Goal: a minimum direct gap of 2.990 eV for ZnBeS2 (R3m), within 0.006 eV, by adjusting the biaxial strain in the (0001) plane. Calculations: LDA, FLEUR. I used structures that had already been relaxed with PBEsol. The only settings available for runs are 0, +1, +2 and +3 %.

The first run, at 0 %, gives 3.112 eV. Since the starting setting was already an extreme one and the result was too high, I could only move in one direction. The next run, with +2 %, gives 3.054 eV. I kept going the same way, to +3 %, and got 2.993 eV. That is within the tolerance, so the search ends here.